Which pressure gives Si3Ge5 (P3m1) a volume per atom of 22.324 Å³? A deviation of up to 0.030 Å³ is accepted. The volume per atom is calculated with PBE in CP2K. The available settings are 0, 0.5, 1, 1.5 and 2 GPa. No others can be computed.

The first setting tried is 0 GPa. It yields 22.548 Å³. The value so far is too high. Since pressure lowers the volume per atom, the next setting is 0.5 GPa. It gives 22.389 Å³. The value is still short of the target, though moving the right way. The next run, at 1 GPa, gives 22.237 Å³. 0.5 GPa and 1 GPa are neighbours, and the target of 22.324 Å³ falls between their results. Neither is close enough. The better of the two is 0.5 GPa, at 22.389 Å³. Between them, a straight line crosses 22.324 Å³ at about 0.71 GPa.